For InSb (zinc blende), find the pressure that gives a change in volume per atom of -6.82 %, to within 0.70 %. You compute each setting with PBE in GPAW. For this task, you pick your runs from 2, 4, 6 and 8 GPa and from nothing else.

You start at 8 GPa and obtain -13.76 %. Since the first run sits at an end of the available range and falls short of the target, the search continues on the one side that is left. The next run uses 4 GPa and gives -8.20 %.

The result approaches the target without reaching it, so 2 GPa comes next and gives -4.59 %. No setting reaches the target of -6.82 %. The neighbouring settings 2 GPa and 4 GPa give results on either side of it, but neither lies within the tolerance. The closer one is 4 GPa, with -8.20 %. A straight line between the two results crosses the target at about 3.2 GPa.